Share of Al replaced by In required for a chosen lattice parameter a in NbAl3 (I4/mmm)

At what share of Al replaced by In does the lattice parameter a of NbAl3 (I4/mmm) reach 3.8704 Å, within 0.0010 Å? We answer this with optPBE-vdW calculations in VASP 6.6.1. Calculations can only be run at the following settings: 0, 2.08, 3.7 and 6.67 %.

A first calculation at 2.08 % yields 3.8653 Å. This falls short of the target. To find the direction, a second run at 6.67 % was needed, and it gives 3.8800 Å. A straight line through the last two runs reaches the target at about 3.7 %. The nearest available setting is 3.7 %, which gives 3.8708 Å. This is close enough to 3.8704 Å, and the search ends after three runs.